Target: a lattice parameter a of 4.2017 Å for BaZrO3 (cubic perovskite), with a tolerance of 0.0030 Å. We vary the share of Ba replaced by Sr and calculate each case with SevenNet-0+D3(BJ) in SevenNet 0.13.0. The settings we can actually compute are 0, 25, 50, 75 and 100 %, and no others.

Run one, at 75 %: 4.1896 Å.

Too low, and with a single point the direction is unclear. A second run at 100 % gives 4.1757 Å.

From the last two runs, a straight line gives about 53 %. Closest available is 50 %, which gives 4.2036 Å.

The result matches 4.2017 Å within the tolerance, which ends the search after three runs.